Searching over the pressure for a target lattice parameter a in SiS2 (I-42d)

In this example we ask at which pressure the lattice parameter a of SiS2 (I-42d) reaches 5.3881 Å, within 0.0200 Å. We answer the question with calculations using rSCAN in GPAW 26.7.0. The available settings are limited to 0, 1.5, 3 and 6 GPa, and the answer must be sought among these.

At 0 GPa, the calculated value is 5.5412 Å.

The current value is too high. From physics we expect the following: pressure usually shortens the lattice parameters. Following this, we continue with 1.5 GPa and obtain 5.3963 Å.

The value agrees with the target of 5.3881 Å within the tolerance, which concludes the search after two runs.